Screening films that contain tin by electron affinity

The target is an electron affinity of 3.531 eV with a tolerance of 0.090 eV, among 12 films that contain tin. Calculations use r2SCAN in VASP, one candidate at a time. Each candidate's mean nearest-neighbour distance is already available from earlier calculations, as shown here.

```
candidate	crystal structure	film	mean nearest-neighbour distance (Å)
GeSnO4(010)	Cmmm	10.0 Å	1.93
SnTe(001)	rock salt	6.3 Å	2.90
Sn3TeSeS(11-20)	P3m1	6.4 Å	2.67
Cu2SnS3(010)	Cc	11.6 Å	2.29
Ge4SnTe4Se(11-20)	R3m	6.3 Å	2.65
Sn3N4(0001)	P6_3/m	8.6 Å	2.01
Mg3SnPb2Se6(010)	C2/m	18.5 Å	2.74
Si2GeSnC2(010)	Cm	3.4 Å	1.92
PtSnSe(001)	P2_13	6.4 Å	2.53
SnPb2Se3(11-20)	P-3m1	8.6 Å	2.81
Si4SnC(100)	Imm2	3.6 Å	2.08
ZrSnS4(110)	Imma	10.3 Å	2.45
```

Earlier results for films that contain tin show that those with a larger mean nearest-neighbour distance mostly have a smaller electron affinity. This guides the choice.

1. For Si2GeSnC2(010), the first candidate, the calculated electron affinity is 3.623 eV.
2. The last result is above the target, so GeSnO4(010) follows, whose mean nearest-neighbour distance of 1.93 Å is larger. It yields 5.962 eV.
3. GeSnO4(010) goes against the rule of thumb, since its result lies further from the target. The mean nearest-neighbour distance alone does not decide the outcome. Since the value exceeds the target, we pick SnPb2Se3(11-20), with a larger mean nearest-neighbour distance of 2.81 Å. Its result is 3.468 eV.

This is the crystal the search was looking for. It took three runs.